# Pressure and the lattice parameter a of Si4GeC5 (R3m)

For Si4GeC5 (R3m), the aim is a lattice parameter a of 2.933 Å within 0.001 Å, reached by varying the pressure. The runs use rev-vdW-DF2 in VASP. Calculations are available only at the settings 0, 0.5, 1 and 1.5 GPa.

The search begins at 0 GPa, where the result is 2.942 Å. The value obtained so far is too high. Since pressure usually shortens the lattice parameters, the next run uses 0.5 GPa, which gives 2.939 Å.

Following a straight line through the two latest results leads to about 1.50 GPa. The nearest setting, 1.5 GPa, produces 2.933 Å. This satisfies the tolerance, which concludes the search.